For AlB2N3 (P6_3mc), the biaxial strain in the (0001) plane is sought at which the band gap comes to 3.785 eV (within 0.010 eV). Calculations with PBEsol in Quantum ESPRESSO were used for this. Only a fixed set of settings can be used for the runs, namely -0.5, 0, +0.5 and +1 %.

Starting at -0.5 %, the result is 3.516 eV. 0 % was taken next, giving 3.610 eV. This follows because the first run, made at an extreme setting, was too low, so only settings on one side were left. A linear estimate from the last two runs puts the target at about +0.93 %. The closest setting available, +1 %, was used and gives 3.785 eV. The result is close enough to the target of 3.785 eV, and three runs were needed in total.